The task is to find the share of Ca replaced by Cd that brings the lattice parameter b of CaCN2 (R-3m) to 3.63 Å within 0.01 Å. I use MACE-MPA-0 in MACE for each run. Only the following settings can be computed: 0, 33.3, 66.7 and 100 %.

Starting at 0 %, I get 3.75 Å.

Starting from the extreme setting gave a value that is too high, so I move inward to 66.7 %. The result is 3.63 Å. I am now within the tolerance of the target and stop after two runs.